# Screening films with (100) faces for a given density of states near the Fermi level

Which of these 13 films with (100) faces has a density of states near the Fermi level of 0.723 states/eV per atom, within 0.030 states/eV per atom? To find out, we calculate the density of states near the Fermi level candidate by candidate, with LDA in the unnamed code.

The table below summarizes the mean nearest-neighbour distance of each candidate, taken from earlier calculations.

```
candidate         crystal structure                     film  mean nearest-neighbour distance (Å)
Li2FeNiO4(100)                I-4m2                    5.9 Å                                 1.88
ThPd2Si2(100)                I4/mmm                    6.3 Å                                 2.52
Ti5WC6(100)                    C2/m                   19.2 Å                                 2.10
Ni2SiGe(100)                   P2_1                   18.2 Å                                 2.32
Ir5Ru(100)                     C2/m                    4.4 Å                                 2.59
ZrHfC(100)                   Pmn2_1                   10.0 Å                                 2.19
Ti2Ta3NbSi6(100)                  –  10 Å, Nb at the surface                                 2.54
SrLaCuO4(100)                  I4mm                    7.6 Å                                 2.05
Co3Pd2PtO6(100)                C2/m                   12.7 Å                                 1.84
Co3Pd2PtSO5(100)                  –   13 Å, S at the surface                                 1.90
TiGe2(100)                     Fddd                    3.7 Å                                 2.49
YIr2Si2(100)                 I4/mmm                   10.0 Å                                 2.48
TiAg(100)                    P4/nmm                    5.7 Å                                 2.68
```

For films with (100) faces, earlier results suggest a simple trend: the mean nearest-neighbour distance and the density of states near the Fermi level tend to rise together, so a larger mean nearest-neighbour distance mostly means a higher density of states near the Fermi level. We let this trend guide the search.

1. Our starting candidate is SrLaCuO4(100). Its density of states near the Fermi level turns out to be 0.258 states/eV per atom.
2. That lies below the target, so we look for a larger mean nearest-neighbour distance. The choice is TiGe2(100), whose mean nearest-neighbour distance is 2.49 Å, and the result is 0.724 states/eV per atom.

This crystal is the one we were looking for, so the search ends here.